The mean nearest-neighbour distance of W (bcc) is to be brought to 2.705 Å, within 0.002 Å, by choice of the biaxial strain in the (110) plane. Runs at several settings are calculated with PBEsol in VASP. The runs are restricted to -1.5, -1, -0.5 and 0 %.

First, 0 % is tried. This gives 2.732 Å. Because stretching a crystal usually moves its atoms apart, a value that is too high indicates on which side the next setting should lie. The setting -0.5 % was taken and yielded 2.719 Å. Linear estimation from the last two runs points to about -1.04 %, so -1 % is used as the nearest setting. This yields 2.705 Å. With this, the target of 2.705 Å is met within the tolerance, and the search is ended.

All runs described above are listed in the table below, in the order in which they were carried out.

| strain (%) | mean nearest-neighbour distance (Å) |
|---|---|
| 0 | 2.732 |
| -0.5 | 2.719 |
| -1 | 2.705 |